### Determination of the pressure yielding a specified mean nearest-neighbour distance for CuAu (P4/mmm)

The question is at which pressure the mean nearest-neighbour distance of CuAu (P4/mmm) comes to 2.649 Å, within 0.004 Å. It was answered by calculations with PBEsol using the unnamed plane-wave code. Calculations can be performed only at the following settings: 0, 5, 10 and 20 GPa.

The search was begun at 0 GPa, where 2.676 Å was obtained.

The result up to this point was too high. This, together with the fact that pressure usually brings the atoms closer together, led to 5 GPa being calculated next, and 2.651 Å was obtained. The value agrees with the target of 2.649 Å within the tolerance, and the search was therefore stopped after two runs.